Searching crystals of space group P2/m for a given maximum zone-centre phonon frequency without LO shift

The task is to pick, from 9 crystals of space group P2/m, a crystal whose maximum zone-centre phonon frequency without LO shift is 169.9 cm⁻¹, within 30.0 cm⁻¹. The maximum zone-centre phonon frequency without LO shift is computed with PET-OMat-S in UPET, one candidate after another.

Here is the volume per atom for each candidate, taken from earlier calculations:

<table>
<tr><th>candidate</th><th>volume per atom (Å³)</th></tr>
<tr><td>ZrHf2MoN4</td><td>11.414</td></tr>
<tr><td>LiNiSe2S2</td><td>18.222</td></tr>
<tr><td>CoCu</td><td>11.339</td></tr>
<tr><td>GeBiSbTe4</td><td>31.114</td></tr>
<tr><td>MnNi2Pt3</td><td>13.345</td></tr>
<tr><td>VMnB8</td><td>7.492</td></tr>
<tr><td>CoPdRu2Si8</td><td>14.909</td></tr>
<tr><td>Li2TiNiS4</td><td>15.939</td></tr>
<tr><td>MnWB8</td><td>7.946</td></tr>
</table>

In crystals of space group P2/m, the volume per atom and maximum zone-centre phonon frequency without LO shift have tended to move in opposite directions in earlier results: a larger volume per atom mostly means a lower maximum zone-centre phonon frequency without LO shift. That guides the search.

The first candidate, MnNi2Pt3, gives 260.5 cm⁻¹. The value is above the target. A crystal with a larger volume per atom is needed, so I took Li2TiNiS4 (volume per atom of 15.939 Å³), and it gives 418.7 cm⁻¹. For Li2TiNiS4 the result moved away from the target, which shows that the volume per atom alone is not a reliable guide. Since the result is too high, I moved to a crystal with a larger volume per atom, namely LiNiSe2S2 (18.222 Å³), which gives 442.5 cm⁻¹. LiNiSe2S2 does not follow the rule of thumb: its result is further from the target. So other factors besides the volume per atom play a role. Since the result is too high, I moved to a crystal with a larger volume per atom, namely GeBiSbTe4 (31.114 Å³), which gives 169.2 cm⁻¹. This crystal matches the target within tolerance, which ends the search.